This search looks among 12 crystals of space group P3m1 for one whose minimum direct gap is 3.52 eV within 0.10 eV, calculating candidates one by one with G0W0@PBE in VASP. The calculations start from structures that had already been relaxed with r2SCAN. The candidates and their known mean atomic mass are listed below.

| candidate | mean atomic mass (u) |
|---|---|
| SiGe | 50.36 |
| SiGe2 | 57.78 |
| GaB2PN2 | 25.06 |
| CsMgBiH6 | 41.36 |
| MgZnO2 | 30.42 |
| Ga3AlAs4 | 66.98 |
| Ga3AsN4 | 42.51 |
| SnC | 65.36 |
| Ga2InBN4 | 40.14 |
| YAlAs2 | 66.43 |
| AlGaBN3 | 24.92 |
| ScAlBN3 | 20.79 |

Previous results for crystals of space group P3m1 suggest that their minimum direct gap mostly falls as the mean atomic mass rises, being smaller where the mean atomic mass is higher. This relation guided which candidates were tried. The first calculation, for ScAlBN3, yields 4.01 eV. With the result too high, the search moves to AlGaBN3, whose mean atomic mass of 24.92 u is higher, and obtains 4.80 eV. Against the rule of thumb, the step to AlGaBN3 moved the result away from the target. The mean atomic mass is therefore not all that matters, and we carry on. With the result too high, the search moves to Ga2InBN4, whose mean atomic mass of 40.14 u is higher, and obtains 1.72 eV. From the last two results, a linear estimate suggests a mean atomic mass of about 31.25 u. Among the remaining crystals, MgZnO2 (30.42 u) lies nearest and gives 3.58 eV. This crystal therefore meets the target of 3.52 eV, which completes the search after four runs.